At what strain along [1-100] under uniaxial stress does the band gap of SiC (P3m1) reach 2.772 eV, to within 0.010 eV? We answer this with calculations using HSE06@PBE in GPAW 26.7.0. Each crystal structure was first relaxed with r2SCAN, and the calculations were then performed on the relaxed structures. The runs are restricted to 0, +1.2, +2.4 and +3.6 %, and no other settings can be used.

The first run, at +3.6 %, gives 2.680 eV.

At the extreme setting the value is too low. With no setting further out to try, the search has to continue on the opposite side, and +2.4 % is the next candidate. Its result is 2.772 eV. This result is close enough to the target, so no further runs are needed.